On the share of S replaced by Te at which GaCuS2 (I-42d) attains a set density

The search concerns GaCuS2 (I-42d): which share of S replaced by Te gives a density of 5.9 g/cm³, within 0.1 g/cm³? It is carried out with r2SCAN in the unnamed plane-wave code. The available settings are limited to 0, 25, 50, 75 and 100 %.

The first run is made at 75 %. Result: 5.7 g/cm³. This is too low. With one run, the direction is not yet known, so a second run is made at 25 %, giving 4.9 g/cm³. The last step went the wrong way. On the other side, 100 % gives 5.9 g/cm³. This result lies within the tolerance, so no further runs are needed. Total: three runs.